# Finding a target volume per atom for InTlTeSe (Ima2) by varying the biaxial strain in the (010) plane

Our question is simple to state: what biaxial strain in the (010) plane brings the volume per atom of InTlTeSe (Ima2) to 29.9 Å³, to within 0.1 Å³? Calculations with PBEsol in GPAW 26.7.0 will tell us. Runs are available at -2, -1, 0, +1 and +2 % and at no other settings.

The first run, at 0 %, gives 29.2 Å³. A value that is too low can be corrected with some basic physics: stretching a crystal usually gives it more volume. So we move to +1 %. This gives 29.5 Å³. From a linear estimate through the last two runs we get about +2.3 %, so we run at the nearest available setting, +2 %. It gives 29.9 Å³. With 29.9 Å³ at +2 %, the target is met, and the search is done after three runs.

The runs described so far are summarised below, in the order in which they were done.

```
strain (%)  volume per atom (Å³)
0                           29.2
1                           29.5
2                           29.9
```